The objective was a density of 6.3 g/cm³, within 0.3 g/cm³, from one of 12 crystals of space group R3m. Candidates were calculated one after another in VASP with PBE. Known values of the mean atomic mass for the candidates are tabulated below.

\begin{tabular}{lr}
\hline
candidate & mean atomic mass (u) \\
\hline
Al3NiAg & 49.5 \\
Zn5SeS4 & 53.4 \\
GaCuAg & 80.4 \\
SrCaNCl & 44.3 \\
Ta4C3 & 108.5 \\
LiCrSeS & 42.5 \\
Si5Ge2Sn & 50.5 \\
GaIn3Sb4 & 112.7 \\
Zr2Hf2N3 & 83.1 \\
NiCu2Ag & 73.4 \\
Ga4InAs5 & 76.8 \\
Sr2ZrHfO6 & 54.1 \\
\hline
\end{tabular}

Earlier results for crystals of space group R3m showed that those with a higher mean atomic mass mostly had a higher density. This trend was used to choose the next candidate.

The first candidate was GaCuAg, with a density of 8.6 g/cm³.

With the result too high, the search moved to a lower mean atomic mass: Sr2ZrHfO6 (54.1 u), which gave 6.2 g/cm³.

The requirement was met, and no further crystals were examined.